We search 12 crystals that contain phosphorus for a band gap of 2.2 eV, allowing 0.2 eV. The band gap of each candidate is computed separately with PBE0@PBE in GPAW. Before these calculations, all structures were relaxed with a different method, PBEsol.

The known mean atomic mass of all candidates is listed in the following table.

```
candidate   structure  mean atomic mass (u)
Al5SbAs3P          Cm                  51.2
GaPN2O             Cm                  28.9
Ga2AsP            R3m                  61.3
Mg2PCl          P-6m2                  28.8
SnPBr              Cm                  76.5
Ga5InAs3P3         Pm                  65.1
AlGa3P4          Pmm2                  45.0
AlInAsP          P3m1                  61.9
Ca4AsPO          I4mm                  40.3
CaMg2BiP         P3m1                  65.7
BPO4               P1                  17.6
Al3GaP4         P-43m                  34.3
```

For crystals that contain phosphorus, earlier results link a higher mean atomic mass to a smaller band gap in most cases. Candidates are picked with this in mind.

The first candidate is BPO4, and its band gap comes out as 8.5 eV. Too high. The next choice is SnPBr, whose mean atomic mass of 76.5 u is higher, and its result is 1.5 eV. A straight line through the last two results puts the target at a mean atomic mass of about 70.6 u. Of the remaining candidates, CaMg2BiP comes nearest (65.7 u), and it gives 1.9 eV. From the last two results, a linear estimate points to a mean atomic mass of roughly 57.6 u. Among those left, Ga2AsP is closest with 61.3 u. It returns 2.5 eV. Linear estimate from the last two results: a mean atomic mass of about 63.5 u. The nearest remaining candidate, Ga5InAs3P3 at 65.1 u, gives 2.2 eV. This crystal falls within the tolerance and is therefore the match. The search took five runs.